Finding the biaxial strain in its plane that gives GaSe (single layer) the wanted mean nearest-neighbour distance

For GaSe (single layer), we look for the biaxial strain in its plane at which the mean nearest-neighbour distance comes to 2.462 Å, allowing 0.002 Å either way. We use r2SCAN in VASP 6.6.1 for each calculation. Only the settings -1.2, 0, +1.2 and +2.4 % can be used for the runs, so we have to pick from this list.

The calculation at 0 % comes first and gives 2.452 Å. So far the value is too low. Here some physics helps: stretching a crystal usually moves its atoms apart. Following that, we try +2.4 % and get 2.467 Å.

Following a straight line through the last two runs, the target should be at about +1.6 %. So we try +1.2 %, the nearest available setting, and get 2.459 Å. So the search ends without a match. The target, 2.462 Å, lies between the results of the neighbouring settings +1.2 % and +2.4 %, and neither is close enough. Of the two, +1.2 % comes closest with 2.459 Å. If we join the two results with a straight line, it crosses the target at about +1.7 %.